Picking one of the crystals that contain sodium by its band gap

The task is to pick out, from 13 crystals that contain sodium, a crystal whose band gap is 2.685 eV within 0.200 eV. Each candidate is calculated in turn with PBE+D3(BJ), using Quantum ESPRESSO.

Here is the mean nearest-neighbour distance of each candidate, as known from earlier calculations:

| candidate | mean nearest-neighbour distance (Å) |
|---|---|
| NaAuICl (Pmm2) | 2.6601 |
| Na2MgF4 (I4/mmm) | 2.0249 |
| NaAsNF (R3m) | 2.1160 |
| NaHS (P2_1/m) | 1.7673 |
| Na5PH2 (P4/mmm) | 2.4147 |
| KNaHgTe2 (P-4m2) | 3.0754 |
| NaAgHgTe2 (P-4m2) | 2.8897 |
| NaBiCl4 (C2/m) | 2.7309 |
| NaSbTe2 (R-3m) | 3.0967 |
| Na2S (antifluorite) | 2.7919 |
| Na4SrS2F2 (P4/mmm) | 2.4577 |
| NaF (rock salt) | 2.3226 |
| NaHO (P2_1/m) | 1.4301 |

Earlier results for crystals that contain sodium show that those with a larger mean nearest-neighbour distance mostly have a smaller band gap, so I used that to guide the choice.

First came NaHS. Its band gap came out at 3.349 eV.

The value is too high, so the next choice was Na2MgF4, whose mean nearest-neighbour distance is larger at 2.0249 Å. It came out at 5.872 eV.

With Na2MgF4, the result went the wrong way, which shows that the mean nearest-neighbour distance doesn't decide everything. I continued the search. Since the result is above the target, I moved to a larger mean nearest-neighbour distance and took Na2S (2.7919 Å), which gave 2.631 eV.

Since that is close enough to 2.685 eV, this crystal is the one the search was meant to find, and the search ends after three runs.